To see where the in-plane stress of Ba2LaNbO6 (C2/m) comes to 1.531 GPa within 0.300 GPa, I varied the biaxial strain in the (001) plane and calculated each case with PBEsol in VASP. Of all the settings, only -2, -1, +1 and +2 % are open to me for runs.

I started at -1 % and got -1.774 GPa.

The last result was too low, and since more stretching needs more tensile stress, +1 % was the sensible next setting. That run gave 1.698 GPa.

Close enough to the target, so I stopped here.

Interpolating between the runs, exactly 1.531 GPa would be reached at about +0.90 %.